Which of 14 crystals that contain silver has a density of 15.3 g/cm³, within 0.3 g/cm³? To answer this, the density is calculated for one candidate at a time with MACE-MPA-0 in MACE 0.3.16. The table below gives the mean atomic mass of each candidate, which is available in advance.

| candidate | structure | mean atomic mass (u) |
|---|---|---|
| ScGaAg2S4 | I-42m | 57 |
| TiCuAgW | P4mm | 101 |
| Ni2Cu3Ag | Pm | 69 |
| Ti2GaAgO6 | P4/mmm | 37 |
| Rb2AgI3 | P-3m1 | 110 |
| CuAg2Sn | I-4m2 | 99 |
| Mn2CoAgSb2 | R3m | 87 |
| LiCuAg6O4 | I222 | 65 |
| CoAgW2 | Pmmm | 134 |
| In3AgSb2Se2 | P-4m2 | 107 |
| AlAgS2 | P3m1 | 50 |
| LaAg3Si2 | P6/mmm | 86 |
| Ti4CuAg | P4/mmm | 60 |
| NbAg2BiO6 | R3 | 61 |

Earlier results for crystals that contain silver show that those with a higher mean atomic mass mostly have a higher density, and this guides the choice.

1. The first candidate is In3AgSb2Se2, with a calculated density of 5.4 g/cm³.
2. Since the result falls short of the target, the next candidate is CoAgW2, with a higher mean atomic mass of 134 u. Its result is 15.1 g/cm³.

Since its value falls within the tolerance, this crystal is the one sought.